# Selection of a crystal with a given surface energy from films with (111) faces

Among 12 films with (111) faces, one with a surface energy of 0.963 J/m² ± 0.050 J/m² is to be found. PET-OMAD-S calculations in UPET are made for one candidate at a time. Values of mean nearest-neighbour distance, known for each candidate from previous calculations, are summarised in the following table.

| candidate | crystal structure | film | mean nearest-neighbour distance (Å) |
|---|---|---|---|
| Ir2P(111) | antifluorite | 6.5 Å | 2.360 |
| NiSi2(111) | fluorite | 6.3 Å | 2.315 |
| Cu3Pt(111) | Cu3Au type | 4.3 Å | 2.526 |
| HfAl3(111) | Cu3Au type | 16.4 Å | 2.826 |
| CaCl2(111) | fluorite | 7.6 Å | 2.852 |
| Sn(111) | fcc | 13.7 Å | 3.253 |
| CdF2(111) | fluorite | 15.6 Å | 2.334 |
| Al3Cu(111) | Cu3Au type | 4.5 Å | 2.650 |
| NiAu3(111) | Cu3Au type | 6.8 Å | 2.719 |
| Al(111) | fcc | 21.0 Å | 2.837 |
| In(111) | fcc | 10.7 Å | 3.259 |
| Cu3Au(111) | Cu3Au type | 8.6 Å | 2.579 |

Earlier results for films with (111) faces show that those with a larger mean nearest-neighbour distance mostly have a lower surface energy. This was used to guide the choice of candidates.

First, NiAu3(111) is tried, giving 1.183 J/m². The value lies above the target, and a candidate with a larger mean nearest-neighbour distance is taken: Al(111) (2.837 Å), which gives 0.950 J/m². The search is complete at this point. The crystal sought is this one, found after two runs.